We looked for a crystal among 11 crystals that contain nitrogen whose Debye temperature is 218.04 K, within 10.00 K, calculating one candidate at a time using PET-MAD-S 1.6 in UPET.

The table below gives the mean atomic mass of each candidate, which is known beforehand.

```
candidate         mean atomic mass (u)
TiN (rock salt)                     31
Ti6CN5 (P-3m1)                      31
TiWCN (R3m)                         64
Sc3AlInN5 (Cm)                      35
RuMoN2 (R-3m)                       56
TaNbN2 (Pc)                         75
SrHgN (P4_2/mmc)                   101
YScInN3 (C2/m)                      48
HfTiN2 (P4/nmm)                     64
Zr2TiNbN4 (C2/m)                    47
In4CN3 (Pm-3m)                      64
```

Earlier results for crystals that contain nitrogen show that those with a higher mean atomic mass mostly have a lower Debye temperature. This guides the choice of the next candidate. The search begins with Ti6CN5, which gives 852.36 K. Since the value is too high, the next candidate should have a higher mean atomic mass. That is SrHgN, at 101 u, and it yields 221.96 K. This crystal is the one we were looking for, so the search stops here.